Target: a mean nearest-neighbour distance of 2.4574 Å for WSeS (single layer), within 0.0030 Å. Setting to vary: biaxial strain in its plane. Each value is calculated with Stillinger-Weber in LAMMPS. The available settings are -2.4, -1.2, 0, +1.2 and +2.4 %. No other values can be run.

At 0 %, the first run gives 2.4411 Å. The current result is too low. We know that stretching a crystal usually moves its atoms apart. So we move to +2.4 %. The result there is 2.4735 Å. From the last two runs, a linear estimate gives about +1.2 %. The closest setting we can use is +1.2 %. This gives 2.4574 Å. This meets the target of 2.4574 Å. The search took three runs.